The question was at which biaxial strain in the (001) plane the band gap of W2MoS6 (Cm) would be 1.504 eV, with a tolerance of 0.009 eV. It was answered by runs with GFN1-xTB in tblite. Calculations could be carried out only at -1.2, 0, +1.2 and +2.4 %.

At +1.2 %, the starting point, the result was 1.486 eV. The value lay below the target. Since a single run gave no direction, a second was made at 0 %, giving 1.530 eV. 0 % and +1.2 % were neighbouring settings, and the target of 1.504 eV lay between their results, but neither result was within the tolerance. The closer one came from +1.2 %, with 1.486 eV. A straight line between the two results reached 1.504 eV at about +0.7 %.